This search uses r2SCAN in GPAW to calculate the effective hole mass of 14 crystals of space group I-4m2, one at a time, until one comes to 1.7 mₑ within 0.2 mₑ.

From previous calculations, the band gap of every candidate is known. The table lists them.

```
candidate   band gap (eV)
Al3Sb2As              1.4
AlB2PN2               1.4
LuNbSiGeO8            3.3
TiBN2Cl               1.6
ScTaO4                3.2
Hf2SiGeO8             5.7
Zn3SeS2               2.4
Sc2H2C                1.0
Lu2H2C                0.7
Al2InSbAs2            1.1
Zn2CdS3               2.1
AlGa2As2P             1.8
AlGa2AsP2             1.8
Hf2TiSiO8             4.2
```

The choice is guided by a trend seen earlier for crystals of space group I-4m2: those with a larger band gap tend to have a larger effective hole mass.

The first candidate is AlB2PN2, with an effective hole mass of 0.4 mₑ. That is too low, so a crystal with a larger band gap is next: Zn3SeS2, whose band gap is 2.4 eV. It gives 0.4 mₑ. Below target. Next is LuNbSiGeO8, chosen for its larger band gap (3.3 eV), and it gives 4.6 mₑ. By a straight line through the two latest points, the target corresponds to a band gap of about 2.7 eV. We pick ScTaO4, at 3.2 eV, and get 1.8 mₑ. This crystal fits the target, and the search ends here.